Finding the strain along [1-100] under uniaxial stress that gives Nb2W2SeS7 (P3m1) a chosen uniaxial stress

The question here is at which strain along [1-100] under uniaxial stress the uniaxial stress of Nb2W2SeS7 (P3m1) comes to 5.2 GPa, to within 0.6 GPa. Calculations with PBE+D3(BJ) in GPAW are used to find it. For this question, results are available only for -3, -1.5, +1.5 and +3 %.

We start with -3 % and obtain -5.8 GPa. We know that more stretching needs more tensile stress. With the current value too low, this points to +1.5 % as the next setting, and the run there gives 2.8 GPa. By a linear estimate through the last two runs, the target lies near +2.8 %. The run at +3 %, the nearest available setting, gives 5.4 GPa. Since this falls within the tolerance, the search ends after three runs.